At what biaxial strain in the (001) plane does the density of NbW2 (I4/mmm) reach 15.57 g/cm³ within 0.03 g/cm³? Runs with PBE in VASP settle this. Calculations are available only at -1.6, -0.8, 0, +0.8 and +1.6 %, so the answer must be chosen from these settings.

In the first run, at 0 %, the value obtained is 15.27 g/cm³.

The value so far is too low. Since stretching a crystal usually lowers its density, the next run uses -0.8 %, which gives 15.41 g/cm³.

A linear estimate from the last two results puts the target at about -1.71 %, so the run is made at -1.6 %, the closest setting available, and gives 15.56 g/cm³.

This meets the target of 15.57 g/cm³ within the tolerance, and no further runs are needed.

The table below lists all runs described above, in the order in which they were performed.

```
strain (%)  density (g/cm³)
0                     15.27
-0.8                  15.41
-1.6                  15.56
```